At what biaxial strain in the (0001) plane does the maximum zone-centre phonon frequency without LO shift of AlGa2In3P6 (P31m) reach 401.6 cm⁻¹, within 0.9 cm⁻¹? Calculations with PBEsol in the unnamed code answer this question. Only the settings -2, -1, 0, +1 and +2 % can be computed.

We begin at 0 %. The result is 409.4 cm⁻¹.

With the value above the target, a probe at +1 % follows. It returns 405.1 cm⁻¹.

By a linear estimate, the target lies at about +1.8 %. The closest setting we can use is +2 %, which gives 401.4 cm⁻¹.

The result falls within the tolerance around the target. The search is complete after three runs.